At which biaxial strain in the (001) plane does the volume per atom of Zr4In5Co2 (P2/m) reach 19.7 Å³, within 0.1 Å³? I answer this with PET-OMAD-S calculations in UPET. Keep in mind that the calculations cover just -1.5, 0, +1.5 and +3 %. Values in between were not computed.

At +1.5 %, the first result is 20.1 Å³. With the value too high, I look at what we know: stretching a crystal usually gives it more volume. This points me to −1.5 %, and that run gives 19.4 Å³. I fit a straight line to the last two runs and read off about −0.2 %. The run at 0 %, the nearest available setting, gives 19.7 Å³. This meets the target of 19.7 Å³ within the tolerance, and the search stops.